The aim was to find the pressure that brings the mean nearest-neighbour distance of HfSnO4 (P4/mmm) to 2.159 Å, within 0.002 Å. I calculated it with r2SCAN in GPAW 26.7.0. My runs can be set up at 0, 4, 8 and 12 GPa and nowhere else.

A first calculation at 8 GPa gives 2.169 Å. The current value is too high. From physics, pressure usually brings the atoms closer together. The next setting is therefore 12 GPa, and there the value is 2.159 Å. I stopped here: 12 GPa gives 2.159 Å, which meets the target.